## Searching crystals of space group P3m1 that contain sulfur for a given band gap

I look among 8 crystals of space group P3m1 that contain sulfur for one with a band gap of 2.023 eV, within 0.060 eV. Each candidate is calculated separately with HSE06 in PySCF. All calculations start from structures relaxed with another method, PBE+D3(BJ).

The mean atomic mass of each candidate is already known and listed below.

| candidate | mean atomic mass (u) |
|---|---|
| Ga3InS4 | 56.5 |
| ZrSnSe3S | 79.8 |
| Hf2SeS3 | 88.7 |
| Mo2TeSeS2 | 77.1 |
| AlGaTl2Se3S | 96.8 |
| In4Te2SeS | 103.2 |
| ZrSeS | 67.4 |
| Al2SeS | 41.2 |

To pick candidates, I rely on what earlier results show for crystals of space group P3m1 that contain sulfur: those with a higher mean atomic mass mostly have a smaller band gap. The first candidate is ZrSeS, and its band gap comes out as 1.052 eV. The result is below the target. I therefore choose Al2SeS, with a lower mean atomic mass of 41.2 u, and get 2.008 eV. With this result I have found the crystal I was looking for.